Among 10 crystals of three elements, a crystal with a minimum direct gap of 2.6 eV, within 0.1 eV, is sought. Each minimum direct gap comes from a B3LYP calculation in PySCF, done one candidate after another. PBE+D3(BJ) was used beforehand to relax the crystal structures. Below, the known mean atomic mass is given for each candidate.

```
candidate       mean atomic mass (u)
SnSeS (P2/m)                   76.58
Mo2TeS3 (P3m1)                 69.28
MoSeS (P-6m2)                  68.99
HfSeS (P2/m)                   96.51
GePbAs2 (R3m)                 107.42
Hf2Se3S (P3m1)                104.33
MoTeSe (R3m)                  100.84
AlInS3 (Cm)                    47.60
Al2TeSe (R3m)                  65.13
In2TeSe (R3m)                 109.05
```

Earlier results for crystals of three elements show that those with a higher mean atomic mass mostly have a smaller minimum direct gap, and this guides the choice.

SnSeS is the first candidate. Its minimum direct gap is 2.1 eV.

Since the result is too low, Al2TeSe is chosen for its lower mean atomic mass (65.13 u). It gives 2.6 eV.

This matches the target of 2.6 eV within the tolerance, and after two runs the crystal sought has been found.